# Search among films with (10-10) faces that contain arsenic for a given ionisation energy

Target ionisation energy: 5.1 eV, within 0.1 eV. Candidates: 13 films with (10-10) faces that contain arsenic. Calculated one by one, PBEsol, Quantum ESPRESSO 7.5.

The table lists the band gap for each candidate. These values come from earlier calculations.

| candidate | crystal structure | film | band gap (eV) |
|---|---|---|---|
| Ga5InAs6(10-10) | P31m | 12.1 Å | 1.12 |
| Al6SbAs3P2(10-10) | P31m | 6.0 Å | 0.84 |
| Ga3AsP2(10-10) | – | 10 Å, As at the surface | 0.91 |
| InAs(10-10) | wurtzite | 11.2 Å | 0.57 |
| Al4As3P(10-10) | – | 14 Å, P at the surface | 1.50 |
| Al4As3N(10-10) | – | 14 Å, N at the surface | 0.89 |
| KSnAs(10-10) | P6_3mc | 7.1 Å | 0.44 |
| Ga3As2P(10-10) | P6_3mc | 10.2 Å | 0.95 |
| Ga2SbAs(10-10) | – | 8 Å, As at the surface | 0.67 |
| AlAs(10-10) | – | 14 Å, As at the surface | 1.40 |
| Li6SbAs(10-10) | R-3m | 3.9 Å | 0.25 |
| GaAs(10-10) | wurtzite | 10.4 Å | 0.95 |
| Ga3SbAs2(10-10) | – | 10 Å, Sb at the surface | 0.21 |

We pick using a trend seen before in films with (10-10) faces that contain arsenic. Those with a larger band gap mostly have a higher ionisation energy. The trend is not assumed beyond films with (10-10) faces that contain arsenic. Al6SbAs3P2(10-10) first. Result: 5.4 eV. Too high. Next comes InAs(10-10), whose band gap is smaller at 0.57 eV. Its result is 4.9 eV. Linear estimate: band gap near 0.68 eV. Nearest remaining candidate is Ga2SbAs(10-10), at 0.67 eV. Got 5.1 eV. Ga2SbAs(10-10): 5.1 eV. On target. Finished.